The question considered here is which biaxial strain in its plane brings the band gap of W2SeS3 (single layer) to 1.26 eV, to within 0.03 eV. It is answered by calculations in GPAW with PBEsol. Runs were possible at 0, +0.75, +1.5 and +3 % only, and the discussion below is confined to these settings.

The first calculation, at 0 %, gives 1.84 eV. An extreme setting was chosen for the first run, and the result exceeds the target. Consequently the search is confined to one side of the range. The next run, at +0.75 %, returns 1.76 eV. Since the direction was correct but the step too small, the search proceeds further, to +1.5 %, where the value is 1.64 eV. From the last two runs, a linear estimate gives about +3.87 %. Of the available settings, +3 % lies closest, and it yields 1.27 eV. With this result, the target of 1.26 eV is met within the tolerance, and the search concludes after four runs.